Calculations with rigid-ion Morse in LAMMPS are used to find the strain along [0001] under uniaxial stress that brings the density of Zn2GeSnO6 (R3) to 6.60 g/cm³ within 0.01 g/cm³. Calculations are available only at the following settings: -1, 0, +1 and +2 %.

A first calculation at 0 % yields 6.64 g/cm³.

The value so far is too high. Since stretching a crystal usually lowers its density, the next run uses +1 %, which gives 6.60 g/cm³.

This is within the tolerance of the target, and the search ends.